### Searching films that contain silicon for a target electron affinity

r2SCAN calculations in the unnamed code, one candidate at a time, are used to find which of 13 films that contain silicon has an electron affinity of 4.12 eV to within 0.06 eV. Geometry relaxation was done separately, with PBE. The table lists the band gap of each candidate, taken from earlier calculations.

```
candidate,crystal structure,film,band gap (eV)
Si4Ge2SnC3(11-20),R3m,3.5 Å,0.75
Si3GeSnC3(11-20),P3m1,6.8 Å,0.46
NbSiC2(11-20),P3m1,4.8 Å,0.44
Si2GeC(100),Pmn2_1,6.7 Å,0.75
Si3Ge3Sn2C2(010),Cm,3.8 Å,0.95
Si3Ge2Sn2C3(11-20),R3m,3.6 Å,0.91
Si2Ge5C3(11-20),R3m,6.9 Å,0.28
SiGe(10-10),R-3m,"4.6 Å, H-capped",2.26
Al4SiC2(11-20),R-3m,3.6 Å,0.96
SiGe2Pb(100),Pmn2_1,8.4 Å,0.28
Si3GeSn2C4(11-20),P3m1,3.4 Å,1.05
Si2GeSn(11-20),P3m1,"4.1 Å, H-capped",2.77
SiSnC2(11-20),P6_3mc,8.4 Å,0.54
```

For films that contain silicon, earlier results link band gap and electron affinity: where the band gap is larger, the electron affinity is mostly smaller. This sets the order of the search.

First candidate: Si2Ge5C3(11-20), electron affinity 4.41 eV. Too high, so a crystal with a larger band gap is next: Si4Ge2SnC3(11-20) (band gap 0.75 eV). It gives 4.07 eV. That is within the tolerance around the target of 4.12 eV, so this crystal is the answer. The search took two runs.